Goal: find, among 11 crystals with the fluorite structure, a crystal whose maximum zone-centre phonon frequency without LO shift is 618.0 cm⁻¹ give or take 20.0 cm⁻¹. Method: PBEsol, code: Quantum ESPRESSO 7.5, one crystal per run.

For each candidate, the volume per atom is known from earlier calculations and is given in the following table.

| candidate | volume per atom (Å³) |
|---|---|
| CaBr2 | 29.06 |
| TiCl2 | 19.06 |
| CoSi2 | 12.48 |
| BeF2 | 7.70 |
| CaF2 | 13.26 |
| CaCl2 | 24.22 |
| HgF2 | 14.21 |
| SiPb2 | 28.34 |
| ZrO2 | 10.82 |
| SiO2 | 7.83 |
| RuSi2 | 14.86 |

Earlier results for crystals with the fluorite structure show that those with a larger volume per atom mostly have a lower maximum zone-centre phonon frequency without LO shift. We use this to guide the choice among the candidates.

Our first calculation is for HgF2: 230.9 cm⁻¹. Below target, so we go to SiO2, whose volume per atom is smaller at 7.83 Å³. Result: 611.2 cm⁻¹. This is close enough to the target of 618.0 cm⁻¹, and the search ends with this crystal after two runs.